Among 12 crystals that contain vanadium, a crystal with a volume per atom of 14.9 Å³ (tolerance 0.3 Å³) is sought. Each candidate is calculated separately with PBE in SIESTA.

Each candidate is listed with its mean atomic mass, which does not need to be calculated.

| candidate | structure | mean atomic mass (u) |
|---|---|---|
| LuVO4 | I4_1/amd | 48.32 |
| Li8VO6 | R-3 | 13.50 |
| TaV | P-3m1 | 115.95 |
| TaVSi2Ge2 | Cm | 72.22 |
| TiVO4 | P-42_1m | 27.13 |
| VSi | Cmmm | 39.51 |
| Nb5VSn2 | P-4m2 | 94.11 |
| V4InC3 | P6_3/mmc | 44.33 |
| TiTa2VO8 | Imm2 | 49.06 |
| NaVNiO4 | Cmcm | 28.09 |
| VO2 | rutile | 27.65 |
| VMoO5 | I4mm | 32.41 |

Earlier results for crystals that contain vanadium show that those with a higher mean atomic mass mostly have a larger volume per atom. This guides the choice of candidates.

The search begins with TiTa2VO8, which gives 11.4 Å³.

Below target. Selecting a higher mean atomic mass: Nb5VSn2, mean atomic mass 94.11 u, result 18.4 Å³.

Assuming a linear relation between the last two points gives 71.59 u. The remaining candidate closest to this in mean atomic mass is TaVSi2Ge2 (72.22 u). Its value is 14.9 Å³.

This crystal is the one sought, and the search ends.